# A target effective electron mass among crystals of space group P-3m1

The task is to pick, from 11 crystals of space group P-3m1, one with an effective electron mass of 0.294 mₑ, allowing 0.030 mₑ either way. The effective electron mass of each candidate is calculated with rev-vdW-DF2 in CP2K 2026.2, one at a time.

The following table gives, for each candidate, the minimum direct gap found in earlier calculations.

| candidate | minimum direct gap (eV) |
|---|---|
| Ba2Bi2Se5 | 0.45 |
| Ge2As2Te5 | 0.49 |
| ZrSn2S6 | 1.41 |
| BaMg2Sb2 | 1.25 |
| ZrHf2S6 | 1.49 |
| Pd3P2S8 | 1.42 |
| PtSnS4 | 1.29 |
| KNaCl2 | 4.86 |
| Sr2Bi2Se5 | 0.58 |
| Ag2PtF6 | 1.95 |
| SiSnC2 | 1.07 |

To choose among the candidates, we relied on a trend seen in earlier results for crystals of space group P-3m1: a larger minimum direct gap mostly goes with a larger effective electron mass.

1. We start with Sr2Bi2Se5. Its effective electron mass is 0.183 mₑ.
2. The result is below the target. Following the rule of thumb, we turn to a larger minimum direct gap and try SiSnC2 (1.07 eV), which gives 0.277 mₑ.

This crystal fulfils the target of 0.294 mₑ. It is the one we were looking for, found after two runs.